## Selection among crystals of space group P6/mmm by maximum zone-centre phonon frequency without LO shift

Among 10 crystals of space group P6/mmm, we seek one with a maximum zone-centre phonon frequency without LO shift of 105.96 cm⁻¹ within 20.00 cm⁻¹. The maximum zone-centre phonon frequency without LO shift is calculated for one candidate at a time with SevenNet-l3i5 in SevenNet. The following table gives the bulk modulus of the candidates, taken from previous calculations.

| candidate | bulk modulus (GPa) |
|---|---|
| InNi3Sn2 | 110 |
| NbMoB4 | 292 |
| TiAl6Co6 | 165 |
| Ni3Sn2Sb | 108 |
| MgGa6Co6 | 145 |
| SrHfCu10 | 110 |
| AgRu3Si2 | 195 |
| ZrIr3B2 | 276 |
| FeCoSn2 | 113 |
| Ti | 93 |

Within crystals of space group P6/mmm, a higher bulk modulus has mostly been found together with a higher maximum zone-centre phonon frequency without LO shift in previous results, and this observation informs which candidate is examined next.

Calculation of the maximum zone-centre phonon frequency without LO shift of NbMoB4, the first candidate, gives 752.95 cm⁻¹.

The value lies above the target. The next candidate, Ti, has a lower bulk modulus of 93 GPa and gives 119.43 cm⁻¹.

This identifies the crystal sought, and no further candidates need to be examined.